We run tblite 0.8.0 with GFN1-xTB on BN (P6_3/mmc) and change the shear strain between [0001] and [1-100] until the band gap lands on 4.013 eV, within 0.006 eV. The runs are limited to 0, +1.5, +3 and +4.5 %, and nothing in between.

The first run, at 0 %, gives 4.029 eV. Starting at an end of the range, we get a value that is too high. That leaves one direction to search in. +1.5 % comes next and gives 4.000 eV. We end up stuck between 0 % and +1.5 %. They are neighbours, and 4.013 eV lies between their results, yet neither is within the tolerance. +1.5 % comes closest with 4.000 eV. A straight line between the two puts the target at roughly +0.8 %.